**Finding the pressure that gives TiAl2Bi3O9 (P4/mmm) the wanted volume per atom**

The goal is a volume per atom of 10.96 Å³ for TiAl2Bi3O9 (P4/mmm), with a tolerance of 0.04 Å³, and the setting we vary is the pressure. Each run is a MACE-MPA-0 calculation in MACE. The set of possible runs is limited to 0, 4, 8 and 12 GPa.

At 0 GPa, the first calculation comes out at 11.48 Å³. The current value is too high. It is known that pressure lowers the volume per atom. Following that, the next setting is 4 GPa, with a result of 11.22 Å³. A straight line through the last two results hits the target at roughly 8.0 GPa. The nearest setting to that is 8 GPa, which gives 10.99 Å³. So the result falls within the tolerance, and the search is finished after three runs.